For Sr2ZrRuO6 (I4/m), the biaxial strain in the (001) plane is sought at which the in-plane stress equals −5.355 GPa, within 0.700 GPa. Calculations with PBEsol, carried out in Quantum ESPRESSO 7.5, provide the answer. The available settings are restricted to -2, -1, +1 and +2 %, and no intermediate values can be computed.

Starting at −2 %, one obtains −6.900 GPa. The next run uses +1 % and gives 3.236 GPa. This setting was chosen because the value so far was too low, and more stretching needs more tensile stress. As −2 % and +1 % give results on opposite sides of the target, the next run is placed between them, at −1 %. Its result is −3.370 GPa. The search ends without a setting that satisfies the tolerance. The closest result, −6.900 GPa, belongs to −2 %. The target of −5.355 GPa lies between the results for −2 % and −1 %, and a straight line between them meets it at about −1.6 %.